The pressure at which the lattice parameter c of Zr3C2 (P6_3/mmc) reaches 16.379 Å within 0.020 Å is sought. It is determined by PBEsol calculations with VASP. Only 0, 2, 4 and 8 GPa are supported as settings for new runs.

Starting at 4 GPa, the result is 16.226 Å. It is known that pressure usually shortens the lattice parameters. With the current value too low, 0 GPa was therefore chosen next, and 16.424 Å was obtained. The results at 0 GPa and 4 GPa bracket the target. The next run, at 2 GPa, gives 16.322 Å. The target of 16.379 Å is bracketed by the adjacent settings 0 GPa and 2 GPa, neither of which is close enough. The best available result is therefore 16.424 Å, from 0 GPa. A straight line between the two results reaches 16.379 Å at approximately 0.9 GPa.

Listed below are all of the runs mentioned, in the order in which they were performed.

```json
[
  {"pressure (GPa)": 4, "c (Å)": 16.226},
  {"pressure (GPa)": 0, "c (Å)": 16.424},
  {"pressure (GPa)": 2, "c (Å)": 16.322}
]
```